### Finding the biaxial strain in the (001) plane that gives TaNbCN (P4/mmm) a chosen density

The goal is to find the biaxial strain in the (001) plane that gives TaNbCN (P4/mmm) a density of 11.56 g/cm³, within 0.04 g/cm³. Calculations with PBE in GPAW 26.7.0 are used for this. Results can be computed for -2.4, -1.2, 0, +1.2 and +2.4 %, but not for any other setting.

The first calculation is at 0 %. The result is 11.34 g/cm³.
So far the result is too low. Since stretching a crystal usually lowers its density, the next setting should be −1.2 %. The run with −1.2 % gives 11.56 g/cm³.
The result matches 11.56 g/cm³ within the tolerance. So the search stops after two runs.